This section searches 12 crystals of three elements for a crystal with a formation energy of -2.5325 eV/atom, allowing a deviation of 0.1000 eV/atom. Calculations with LDA in SIESTA 5.4.2 are carried out for one candidate after another.

From earlier calculations, the mean nearest-neighbour distance is known for every candidate. The values are shown below.

| candidate | structure | mean nearest-neighbour distance (Å) |
|---|---|---|
| ZrHf2S6 | C2/m | 2.514 |
| HfWSi4 | C2/m | 2.623 |
| Zn5HgS6 | Pm | 2.326 |
| Zr3MoN4 | P-6m2 | 2.211 |
| Sc2InN3 | I4/mmm | 2.197 |
| PdPtS2 | C2/m | 2.291 |
| YAgO2 | R-3m | 2.082 |
| Al2Co5Cu | P3m1 | 2.405 |
| Ca2BiI | P3m1 | 3.074 |
| Hf2In2O7 | C2/m | 1.977 |
| Co5CuPt2 | P3m1 | 2.463 |
| Ru3WO8 | Pmmm | 1.936 |

The choice is guided by earlier results for crystals of three elements, in which a larger mean nearest-neighbour distance was mostly accompanied by a higher formation energy.

The first calculation is made for Hf2In2O7 and yields -2.8247 eV/atom. The value falls short of the target. The next choice is YAgO2, which has a larger mean nearest-neighbour distance of 2.082 Å, and the calculation gives -2.5850 eV/atom. That result is within the tolerance, so this is the crystal that was sought.